The task is to find the strain along [001] under uniaxial stress at which AlB7N8 (Cmm2) has a mean nearest-neighbour distance of 1.4534 Å, within 0.0010 Å. Calculations with PBE+D3(BJ), run in VASP 6.6.1, provide the answer. The available runs cover -3, -2, -1 and 0 % and nothing in between.

The search opens at 0 %, where the result is 1.4710 Å. So far the result is too high, and stretching a crystal usually moves its atoms apart. That points the search toward -1 %, where the value becomes 1.4621 Å.

A linear estimate based on the last two runs lands at about -2.0 %, so the next run uses -2 %, the nearest available setting. It gives 1.4535 Å. This result falls inside the tolerance, and the search stops here.